This part looks for a crystal among 13 crystals of space group P-4m2 whose band gap is 0.443 eV, with a tolerance of 0.070 eV. Candidates are calculated one after the other with LDA, using FLEUR. For the relaxation of the crystal structures, PBE was used, a different method from the one behind these values. The table below lists the known mean atomic mass for each of the candidates.

```
candidate,mean atomic mass (u)
Al2AsN,35.72
GaAlSb2,85.06
AlBP2,24.93
HgCdTe2,142.05
In2PN,68.66
ZnCdTe2,108.25
AlBN2,16.45
HgZnTe2,130.29
ZnCdO2,52.45
HfSnO4,60.20
Hg2TeSe,151.94
GaAlAs2,61.64
InAlN2,42.45
```

For crystals of space group P-4m2, previous calculations suggest that a higher mean atomic mass usually goes together with a smaller value of the band gap. The search made use of this trend. The search starts with HgZnTe2, which gives 0.000 eV. The result lies below the target, so ZnCdTe2 is tried next, as its mean atomic mass is lower (108.25 u). It gives 0.480 eV. ZnCdTe2 reaches the target, with a value of 0.480 eV. In total, two runs were needed.